Target: a density of states near the Fermi level of 0.294 states/eV per atom for RuB2 (Pmmn), within 0.002 states/eV per atom, set by thickness of a film with (100) faces. Runs use PBEsol in the unnamed code. Runs can be performed at 5.7, 7.1, 8.6 and 10 Å and at no other setting.

At 10 Å, the first result is 0.281 states/eV per atom.

With the first run at an extreme setting giving too low a value, the search can continue on one side only. It continues with 7.1 Å, which gives 0.294 states/eV per atom.

The result is within the tolerance, so the search stops here, after two runs.